Finding the strain along [010] under uniaxial stress at which TaGa (Cmmm) reaches a target mean nearest-neighbour distance

We now ask at which strain along [010] under uniaxial stress the mean nearest-neighbour distance of TaGa (Cmmm) reaches 2.7455 Å, to within 0.0020 Å, and we answer this with calculations using rSCAN in GPAW. We should keep in mind that runs are possible only at -3, -1.5, 0, +1.5 and +3 %.

At 0 %, the first calculation gives a value of 2.7546 Å.

This is too high, and a single run does not tell us which way to move, so we make a second run at -1.5 %. It gives 2.7667 Å.

Fitting a straight line to the last two points, we expect the target at about +1.1 %, so the next run is at +1.5 %, the nearest available setting. It yields 2.7445 Å.

The result therefore lies close enough to the target of 2.7455 Å, and we stop after three runs.